Search over pressure for a target lattice parameter a in Zn2SeS (P3m1)

Using the unnamed code with r2SCAN+D3(BJ), runs for Zn2SeS (P3m1) at different values of pressure are made until the lattice parameter a comes within 0.002 Å of 3.849 Å. Only 0, 1, 2 and 3 GPa are available as settings for the runs.

Starting point 0 GPa yields 3.884 Å. Result too high at this point. It is known that pressure usually shortens the lattice parameters. Following that, 2 GPa was tried and gave 3.850 Å. This meets the tolerance. Search finished.